**The effective electron mass of crystals of three elements and a search for a target value**

This search covers 15 crystals of three elements. The target effective electron mass is 0.616 mₑ, with a tolerance of 0.030 mₑ. One candidate at a time is calculated with optB88-vdW, using CP2K. The geometries come from an earlier relaxation with PBE+D3(BJ), a separate method. The following table lists the minimum direct gap of the candidates. Each value is taken from earlier calculations.

| candidate | structure | minimum direct gap (eV) |
|---|---|---|
| MgCdTe2 | R3m | 1.210 |
| Sb8Te3Se9 | Pm | 0.593 |
| WMoS4 | Pmma | 1.465 |
| GaInSe2 | P6_3mc | 0.331 |
| AlB3N4 | Pmm2 | 2.977 |
| WMoS4 | P-6m2 | 1.571 |
| GaAsP2 | Cm | 0.604 |
| W2TeS3 | Imm2 | 0.727 |
| Mo4SeS7 | P3m1 | 1.216 |
| Sn3SeS5 | P3m1 | 1.127 |
| HfPtS4 | P2/m | 0.949 |
| CdPbTe2 | R3m | 0.812 |
| Hf2TiS6 | P-3m1 | 0.418 |
| MgSnO2 | Pm | 1.823 |
| Al4SeS3 | P3m1 | 2.468 |

For crystals of three elements, earlier results link minimum direct gap and effective electron mass. When the minimum direct gap is larger, the effective electron mass is mostly larger as well. This guides the search.

The first candidate is CdPbTe2. Its effective electron mass comes out at 0.322 mₑ.

The result is too low. The search moves to a larger minimum direct gap. The next candidate is MgSnO2, at 1.823 eV. It yields 0.599 mₑ.

This value is close enough to 0.616 mₑ. The search is complete after two runs.